We now seek, among 15 crystals that contain tantalum, a crystal with a maximum zone-centre phonon frequency without LO shift of 463 cm⁻¹, allowing 30 cm⁻¹. The maximum zone-centre phonon frequency without LO shift is obtained with SevenNet-0 in SevenNet 0.13.0 for one candidate after another.

The table below lists the volume per atom of each candidate, as known from earlier calculations.

```
candidate,volume per atom (Å³)
K2TaNbS6 (Fm-3m),22.8
TaO2 (rutile),12.0
TaNbO4 (P2_1/c),12.2
TaSiC2 (P-4m2),12.3
TaN (rock salt),10.8
TiTaW2 (P4/mmm),16.5
TaPO4 (Cmmm),9.8
Ta2NbN3 (Amm2),11.0
TaSi2C3 (P3m1),11.7
Ta3NbAl12 (Im-3m),16.0
Ta2Cu3Ag (P3m1),15.5
Li2TaSe2 (P-4m2),20.6
ScTaO4 (Pc),11.2
TaAlSn2O6 (Fm-3m),12.2
ZrHf2TaO8 (Pmm2),11.2
```

The choice is guided by what earlier results show for crystals that contain tantalum: a larger volume per atom usually comes with a lower maximum zone-centre phonon frequency without LO shift.

The search starts with K2TaNbS6. Its maximum zone-centre phonon frequency without LO shift is 419 cm⁻¹. To bring the value up, we move to a smaller volume per atom and take Li2TaSe2, at 20.6 Å³. The calculation gives 484 cm⁻¹. This is the crystal we sought: Li2TaSe2, with 484 cm⁻¹, found after two runs.